Suppose we want the density of MgZrInRu (P4mm) to be 7.20 g/cm³, give or take 0.01 g/cm³. What strain along [110] under uniaxial stress is needed? Calculations with PET-MAD-S 1.6, using UPET 0.3.1, will tell us. You cannot pick any setting you like, though. A run can be carried out at -1.5, 0, +1.5 and +3 % only.

We begin at 0 %, which gives 7.18 g/cm³. At the moment the value is too low. It helps to recall that stretching a crystal usually lowers its density. Following this, we choose -1.5 %, and the result is 7.20 g/cm³. That falls within the tolerance, and the search is complete.